# Dependence of the isotopically pure lattice thermal conductivity at 300 K of SrF2 (fluorite) on biaxial strain in the (001) plane

Calculations with VASP at the PBEsol level are used to find the biaxial strain in the (001) plane at which SrF2 (fluorite) has an isotopically pure lattice thermal conductivity at 300 K of 8.7 W/(m K) ± 0.2 W/(m K). The permitted settings are -3.6, -2.4, -1.2 and 0 %. No other values can be requested.

At -1.2 %, the first calculation yields 10.3 W/(m K). The value is above the target, and the direction of change is not yet known. A second run at 0 % gives 8.8 W/(m K). The result matches 8.7 W/(m K) within the tolerance. The search ends after two runs.